Screening crystals that contain indium for a target band gap

The aim was to identify, among 12 crystals that contain indium, a crystal whose band gap is 0.160 eV to within 0.040 eV, with each candidate calculated in turn by PW91 in Quantum ESPRESSO. All calculations were carried out on structures that had been relaxed beforehand using PBE.

The previously known mean atomic masses of the candidates are collected in the following table.

```
candidate      structure  mean atomic mass (u)
InSb         zinc blende                   118
Y3Sc2InN6             Cm                    46
Ga3InBiSb2P           Cm                   101
AlGaIn2P4             Cm                    56
Al2GaInN4             Pm                    37
Ga3InSb3P            R3m                    90
AlIn2As2P           P3m1                    73
Y2Sc3In2N7          Imm2                    46
Sr2AlIn2Pb          P3m1                   107
InPt5P            P4/mmm                   160
Y3Sc2InN6           P3m1                    46
GaInSb2            P-4m2                   107
```

Since earlier results for crystals that contain indium show that a higher mean atomic mass mostly goes with a smaller band gap, the candidates are chosen with this in mind.

1. The search starts with Y3Sc2InN6 (Cm), which yields a band gap of 0.689 eV.
2. With the result above the target, we turned to Ga3InSb3P, whose mean atomic mass of 90 u is higher, and found 0.000 eV.
3. On a linear estimate from the two most recent results, the target corresponds to a mean atomic mass near 80 u. The closest remaining candidate is AlIn2As2P, at 73 u. Its result is 0.266 eV.

The search therefore concludes without finding a suitable crystal. According to the guiding rule and the values obtained so far, the mean atomic mass of the wanted crystal should lie between 73 u and 90 u, but every untried candidate lies outside this window. The nearest value, 0.266 eV, was found for AlIn2As2P.